At which biaxial strain in the (001) plane does ZrO2 (P2_1/c) have a minimum direct gap of 3.962 eV, within 0.020 eV? To be answered by PBEsol calculations in Quantum ESPRESSO. Runs are available only at -3, -1.5, 0, +1.5 and +3 %.

First run at 0 % gives 3.645 eV. To see which way to go from a value that is too low, run at +1.5 %. It gives 3.600 eV. Further from the target after the last step. Other side, at -3 %, gives 3.954 eV. The result is close enough to 3.962 eV. Search ends.